Choice of share of B replaced by Al for a set band gap of BN (P-6m2)

The question is at which share of B replaced by Al the band gap of BN (P-6m2) reaches 4.21 eV, within 0.10 eV. Calculations with vdW-DF-C09 in SIESTA answer it. The structures used here come from an earlier relaxation with rVV10. The permitted settings are 0, 16.7, 66.7, 83.3 and 100 %. Runs at other settings are not possible.

The search starts at 100 %. The value there is 1.89 eV. The first setting tried was the outermost one available. The value it produced was too low. Only one direction is left open. The next run uses 66.7 % and returns 2.51 eV. The value moved toward the target without reaching it. The next setting is 0 %. It yields 4.25 eV. The tolerance is met. The search is complete after three runs.